Calculations with r2SCAN in VASP are used to identify which of 10 crystals that contain aluminium reaches a band gap of 4.944 eV, within 0.200 eV, by taking the candidates one at a time. Before these calculations, the crystal structures had been relaxed with a different method, namely PBEsol. We already have the mean atomic mass for all candidates, and it is listed below.

| candidate | structure | mean atomic mass (u) |
|---|---|---|
| AlB2N3 | Cm | 15.10 |
| ScAl2InN4 | P2/m | 33.72 |
| LaAlO3 | R-3c | 42.78 |
| TaAlO4 | C2/m | 45.32 |
| Al8CoNiRh2Ru4 | Cmmm | 58.97 |
| Sc2AlGaInN5 | C2/m | 37.15 |
| AlGaInN3 | P4mm | 42.26 |
| Sc6AlInN8 | P-42m | 32.72 |
| Al2CuAg | P4mm | 56.34 |
| HfAl | Cmcm | 102.74 |

Among crystals that contain aluminium, a higher mean atomic mass has mostly gone together with a smaller band gap in earlier results, and the search uses this to decide which candidate to try.

Taking Sc2AlGaInN5 first, we obtain 1.398 eV.

Because the last value is too low, the next candidate should have a lower mean atomic mass. AlB2N3, at 15.10 u, is chosen and yields 4.979 eV.

This crystal is therefore the one the search was looking for.